# Finding the wanted change in volume per atom among cadmium-doped crystals that contain oxygen

You want to know which of 8 cadmium-doped crystals that contain oxygen comes to a change in volume per atom of 4.8 %, give or take 0.1 %. I work through them one at a time with PBE in VASP 6.6.1. We already have the distance to the site's neighbours for every candidate from earlier calculations. They are:

| candidate | crystal structure | defect | mean distance to neighbours (Å) |
|---|---|---|---|
| Al2O3 | R3m | Cd-doped, cell of 35 atoms | 2.1148 |
| LiCuO | I4/mmm | Cd-doped, cell of 36 atoms | 2.7252 |
| Al3GaO6 | R-3 | Cd-doped, cell of 40 atoms | 2.1966 |
| Mg3Zn5O8 | Imm2 | Cd-doped, cell of 32 atoms | 2.1964 |
| GaIn3O6 | R3 | Cd-doped, cell of 40 atoms | 2.2710 |
| LuAl2GaO6 | R3 | Cd-doped, cell of 40 atoms | 2.2804 |
| Cu2S3O12 | R-3 | Cd-doped, cell of 34 atoms | 2.3008 |
| ScAlO3 | R3c | Cd-doped, cell of 40 atoms | 2.2308 |

I let earlier results for cadmium-doped crystals that contain oxygen guide the choice. In those, the change in volume per atom is mostly smaller where the distance to the site's neighbours is larger.

1. Cd-doped LiCuO goes first, at 1.8 %.
2. Too low, so I move to a smaller distance to the site's neighbours. Cd-doped GaIn3O6 has 2.2710 Å and comes out at 2.5 %.
3. The value is too low. Next is Cd-doped Al2O3, with a smaller distance to the site's neighbours of 2.1148 Å, and it gives 4.8 %.

This meets the target 4.8 % within the tolerance, and the search ends with this crystal.